Target: a product of resistivity and mean free path of 4.50 ×10⁻¹⁶ Ω m² (tolerance 0.01 ×10⁻¹⁶ Ω m²) for Ru (hcp), to be reached by adjusting the pressure. Method PBEsol, code unnamed. Only the settings 0, 2.5, 5, 7.5 and 10 GPa are available for runs.

At 0 GPa, the result is 4.58 ×10⁻¹⁶ Ω m².

Too high at the extreme setting, so the next run moves inward. At 5 GPa the result is 4.53 ×10⁻¹⁶ Ω m².

From the last two runs, a linear estimate gives roughly 8.0 GPa. The closest setting that can be used is 7.5 GPa. It yields 4.51 ×10⁻¹⁶ Ω m².

This matches the target within tolerance. Three runs in total.